## Search among crystals of space group Amm2 for a given bulk modulus

Among 14 crystals of space group Amm2, one with a bulk modulus of 196.2 GPa, within 7.0 GPa, was sought by calculating candidates in sequence with UPET and PET-OMat-S.

The table below lists the volume per atom of each candidate, taken from earlier calculations.

<table>
<tr><th>candidate</th><th>volume per atom (Å³)</th></tr>
<tr><td>W3MoSi7Ge</td><td>13.864</td></tr>
<tr><td>KHf2BiO6</td><td>14.383</td></tr>
<tr><td>HfTi3N2</td><td>13.241</td></tr>
<tr><td>TaCo4Ir2W</td><td>12.989</td></tr>
<tr><td>In4Sb3P</td><td>33.856</td></tr>
<tr><td>Co5RhW2</td><td>12.073</td></tr>
<tr><td>LaNbCoAu</td><td>21.236</td></tr>
<tr><td>VWSi4</td><td>13.440</td></tr>
<tr><td>Co5AuSn2</td><td>14.002</td></tr>
<tr><td>Co4Ir2WMo</td><td>12.775</td></tr>
<tr><td>In2NiCu2Ag3</td><td>16.420</td></tr>
<tr><td>Zr3Hf2TiC2N4</td><td>11.928</td></tr>
<tr><td>Cr2WB3</td><td>9.161</td></tr>
<tr><td>Ni2Pt4Si3</td><td>13.615</td></tr>
</table>

Among crystals of space group Amm2, a larger volume per atom has mostly gone with a lower bulk modulus in earlier results. This guided the choice of candidates.

1. A first calculation for VWSi4 gave 181.7 GPa.
2. To bring the value up, I chose Co5RhW2, whose volume per atom is smaller at 12.073 Å³. Its result was 256.3 GPa.
3. The value was too high. HfTi3N2 has a larger volume per atom (13.241 Å³) and gave 191.7 GPa.

This crystal is the one that was sought, and the search ended after three runs.